For CaMg2Sb2 (P-3m1), the thickness of a film with (10-11) faces is sought at which the minimum direct gap equals 1.42 eV to within 0.01 eV. The calculations employ r2SCAN and were run in the unnamed code. It should be noted that results can be obtained only at 7.1, 10.6, 14.2 and 17.7 Å.

The initial run was made at 7.1 Å and produced 1.47 eV.

The first run used the setting at one end of the range, and its value came out too high. That leaves only the settings on one side, so 10.6 Å is tried next. It gives 1.42 eV. The tolerance is met, and the search is accordingly closed.